To find a crystal among 10 crystals that contain sulfur with a minimum optical phonon frequency of 159 cm⁻¹, within 6 cm⁻¹, the candidates were calculated one by one with PET-OMat-S+D3(BJ), using UPET 0.3.1.

The table below lists the volume per atom of the candidates, as obtained in earlier calculations.

```json
[
  {"candidate": "P2TeSeS", "structure": "C2/m", "volume per atom (Å³)": 22.3},
  {"candidate": "MoS2", "structure": "R3m", "volume per atom (Å³)": 17.5},
  {"candidate": "Cd5HgSeS5", "structure": "Cm", "volume per atom (Å³)": 25.9},
  {"candidate": "Al3Se2S", "structure": "Cm", "volume per atom (Å³)": 23.6},
  {"candidate": "CdCu2SnS4", "structure": "I-42m", "volume per atom (Å³)": 20.8},
  {"candidate": "ZrSiS", "structure": "P4/nmm", "volume per atom (Å³)": 16.5},
  {"candidate": "Sb2S3", "structure": "R-3m", "volume per atom (Å³)": 23.9},
  {"candidate": "HfSn3Se5S3", "structure": "Pm", "volume per atom (Å³)": 24.4},
  {"candidate": "TiSn2Se5S", "structure": "P3m1", "volume per atom (Å³)": 23.7},
  {"candidate": "MoTeS", "structure": "R3m", "volume per atom (Å³)": 20.3}
]
```

In selecting candidates, I relied on the trend found earlier for crystals that contain sulfur: those with a larger volume per atom mostly showed a lower minimum optical phonon frequency. Starting with MoS2, the minimum optical phonon frequency was found to be 284 cm⁻¹. To bring the value down, the search moved to a larger volume per atom: P2TeSeS, with 22.3 Å³, gave 18 cm⁻¹. From the last two results, a straight line suggested a volume per atom of about 19.8 Å³. Among those left, MoTeS was nearest at 20.3 Å³, and its result was 159 cm⁻¹. With this result the crystal being looked for had been found, after three runs.